Target: a band gap of 4.5 eV, within 0.2 eV. The candidates are 11 crystals that contain silicon. Their band gap is calculated one by one with LDA in Quantum ESPRESSO. The geometries were not relaxed in these runs. They had been relaxed with PBEsol before.

The table below gives the known mean atomic mass of each candidate.

| candidate | structure | mean atomic mass (u) |
|---|---|---|
| LiYSi | P-62m | 41.3 |
| Ti2SiGe | Pmmm | 49.1 |
| ZrSi2N3 | P-3m1 | 31.6 |
| Si3N4 | P31c | 20.0 |
| SiGe2PbN4O2 | P1 | 46.9 |
| Si3N4 | Fd-3m | 20.0 |
| Si5Sn | P3m1 | 43.2 |
| TiSi2O6 | C222 | 22.2 |
| SiGe2 | P3m1 | 57.8 |
| Si3GeO8 | P312 | 23.7 |
| SiGeO4 | P-42_1m | 27.5 |

Earlier results for crystals that contain silicon show a trend. Those with a higher mean atomic mass mostly have a smaller band gap. This guides the choice. The rule applies only to crystals that contain silicon.

The first candidate is SiGe2. Its band gap comes out at 0.4 eV.

That is too low. The next candidate has a lower mean atomic mass. It is ZrSi2N3, with a mean atomic mass of 31.6 u. It gives 0.0 eV.

The value for ZrSi2N3 lies further off than before. Other things besides the mean atomic mass matter. The search proceeds. We need a higher value and turn to Si3N4 (P31c), with a lower mean atomic mass of 20.0 u. It returns 4.5 eV.

The match is found. The search ends here, after three runs.